In this exercise, the share of Sn replaced by Pb is varied until the density of SnSe (rock salt) lies within 0.10 g/cm³ of 6.89 g/cm³. The density is calculated with PBE in the unnamed code. The settings that can be run are 0, 25, 50, 75 and 100 %, and nothing in between.

We start at 75 % and obtain 7.42 g/cm³. At this point the result is too high, but one run cannot show the direction. A second run at 25 % yields 6.42 g/cm³. Drawing a straight line through the last two results gives an estimate of about 48 %. We run at 50 %, the nearest available setting, and get 6.93 g/cm³. With this, the result is within the tolerance and we stop after three runs.